To identify which of 10 crystals that contain oxygen had a refractive index of 1.74 within 0.02, the candidates were calculated individually with PBEsol in VASP 6.6.1.

The following table records the band gap of the candidates, taken from calculations made earlier.

| candidate | structure | band gap (eV) |
|---|---|---|
| GeSb2O6 | P-31m | 1.420 |
| Zr2HfSiO8 | C2/m | 2.507 |
| Ca2ScNbO6 | Pmm2 | 2.441 |
| Li7AgO4 | R-3m | 2.260 |
| LuGaO3 | R3m | 1.327 |
| YV2AlO8 | I-4 | 2.048 |
| Ba2YTaO6 | Fm-3m | 3.370 |
| Lu2InSbO6 | R3 | 2.193 |
| NaLiO | Pnma | 3.619 |
| NbInS2O2 | P2_1 | 1.508 |

Earlier results for crystals that contain oxygen showed that those with a larger band gap mostly had a lower refractive index, and this guided the choice of candidates.

The first candidate was Ba2YTaO6, whose refractive index came out as 2.17. The value lay above the target, so the search moved to a larger band gap. For NaLiO, with 3.619 eV, the calculation gave 1.73. The value agreed with the target of 1.74, so this crystal was taken as the one sought.